**Data for Si3C5 (single layer): band gap against biaxial strain in its plane**

Calculations with PBE in VASP 6.6.1 were used to determine the biaxial strain in its plane at which the band gap of Si3C5 (single layer) reaches 0.569 eV, within 0.020 eV. No settings other than -1.6, -0.8, 0, +0.8 and +1.6 % were considered in the calculations.

The search is started at +1.6 %, where 0.851 eV is obtained. The extreme setting used first gave too high a value. Consequently, only the settings on one side were left to be tried, and the run with +0.8 % followed, yielding 0.767 eV. A linear estimate through the last two results gives about −1.09 %. The closest available setting, −0.8 %, is used next and yields 0.566 eV. This value lies within the tolerance, so the search was concluded after three runs.